## A search of crystals that contain indium for a specified melting point

We sought, among 9 crystals that contain indium, a crystal with a melting point of 1006.2 K to within 20.0 K. Candidates were calculated one after another with r2SCAN using VASP. Melting points come from a machine-learned potential, with a correction to r2SCAN.

The following table gives the formation energy of the candidates, taken from earlier calculations.

| candidate | formation energy (eV/atom) |
|---|---|
| InAgS2 (I-42d) | -0.580 |
| InPt3 (Cu3Au type) | -0.430 |
| RbInTe2 (I4/mcm) | -0.906 |
| KInTe2 (I4/mcm) | -0.892 |
| AgInTe2 (I-42d) | -0.377 |
| InAs (zinc blende) | -0.395 |
| InTlS2 (R-3m) | -0.701 |
| InCl (Cmcm) | -0.961 |
| LiInTe2 (I-42d) | -0.792 |

Earlier results for crystals that contain indium show that those with a higher formation energy mostly have a higher melting point. This trend was used to guide the choice among the candidates.

For RbInTe2, the first candidate, the calculation yields 933.7 K. Since the result is too low, KInTe2, whose formation energy is higher at -0.892 eV/atom, was calculated next, giving 880.8 K. Contrary to the rule of thumb, the result for KInTe2 moved away from the target, indicating that the formation energy is not the only factor. With the value below the target, the search moved to LiInTe2, a crystal with a higher formation energy (-0.792 eV/atom), which gives 980.4 K. A straight line through the two most recent results meets the target at a formation energy near -0.766 eV/atom. The nearest remaining candidate, InTlS2 with -0.701 eV/atom, gives 1006.0 K. This agrees with the target of 1006.2 K within the tolerance, so this crystal is the one sought, identified after four runs.